One candidate at a time, the maximum atomic spin moment is calculated with PBE in SIESTA until one of 12 films that contain platinum gives 2.843 μB within 0.090 μB. The structures used here were first relaxed with PBEsol. Known density of states near the Fermi level per candidate, taken from previous calculations:

```
candidate           crystal structure                    film  DOS within 0.2 eV of the Fermi level (states/eV per atom)
FeNi2Pd2Pt(100)                    C2                   4.3 Å                                                       1.12
Ni3PdPt(100)                        –  7 Å, Pt at the surface                                                       1.69
CoNiPt(100)                    P4/nmm                   5.3 Å                                                       1.40
V2Ni3Pt3Si3Ge(110)                  –   7 Å, V at the surface                                                       0.82
FeCo2Pt(110)                     Pmmm                   4.2 Å                                                       0.98
MnPtSb2(11-20)                      –  8 Å, Pt at the surface                                                       0.57
FePt(101)                      P4/mmm                   4.4 Å                                                       0.94
Ni6Pt(100)                       C2/m                   5.0 Å                                                       1.72
Fe3Pt(111)                 Cu3Au type                   6.4 Å                                                       1.22
CoPt(110)                      P4/mmm                   3.8 Å                                                       1.52
Co2Ni2Pt(11-20)                   R3m                   3.9 Å                                                       1.37
MnCoNiPt(110)                    Pmm2                   4.3 Å                                                       1.21
```

The choice of candidate relies on earlier results for films that contain platinum, in which a higher density of states near the Fermi level mostly came with a smaller maximum atomic spin moment. First candidate: CoPt(110), with a maximum atomic spin moment of 2.037 μB. A lower density of states near the Fermi level should raise the result. Candidate Fe3Pt(111) (1.22 states/eV per atom) gives 2.923 μB. The target was 2.843 μB, and this crystal meets it. Search stopped after two runs.